Target: an ionisation energy of 7.33 eV, within 0.10 eV, among 12 films that contain silicon. Calculations run one candidate at a time, with r2SCAN+rVV10 in VASP 6.6.1. Relaxation was done separately, with PBE, ahead of these calculations. Earlier calculations give the band gap of every candidate:

```
candidate	crystal structure	film	band gap (eV)
Si15Sb2N18(0001)	–	7 Å, Sb at the surface	1.699
SiGe3(10-10)	P6_3mc	3.5 Å, H-capped	1.893
SiSnSeO3(100)	–	9 Å, Se at the surface	0.552
MgSiO3(0001)	R-3	9.1 Å	4.696
SiSn(0001)	P-6m2	7.0 Å, H-capped	0.636
Si2SO3(001)	–	7 Å, S at the surface	3.303
SiGe5(11-20)	P3m1	8.1 Å, H-capped	1.309
Si3Pb2C5(100)	C2	15.0 Å	1.052
TiSiO4(100)	Cmmm	12.6 Å	1.764
Si2SeO3(001)	–	7 Å, Se at the surface	2.807
MgSiP2(010)	Pna2_1	4.0 Å	1.893
SnSiO4(010)	Cmmm	9.8 Å	1.654
```

Among films that contain silicon, a larger band gap has mostly gone with a higher ionisation energy in earlier results, so that guides which candidate to try. First candidate: MgSiP2(010), with an ionisation energy of 6.15 eV. That is below the target, so the next candidate should have a larger band gap: Si2SeO3(001), whose band gap is 2.807 eV. It gives 6.75 eV. A linear estimate from the last two results points to a band gap near 3.691 eV. The closest remaining candidate is Si2SO3(001), at 3.303 eV, which gives 7.36 eV. Close enough to 7.33 eV, so this crystal is the one looked for.